The task is to find the biaxial strain in the (100) plane at which GeO2 (rutile) has a minimum direct gap of 1.02 eV, to within 0.02 eV. The calculations use RPBE in Elk. Keep in mind that the structures were not relaxed with the same method: the relaxation was done with PBE. The available settings are -1, 0, +1 and +2 %, and no others can be used for a run.

The starting run at 0 % comes out at 1.29 eV. That is too high, and from a single run we cannot tell which way to go. A second run at +2 % gives 1.01 eV. This is close enough to 1.02 eV, so the search is complete after two runs.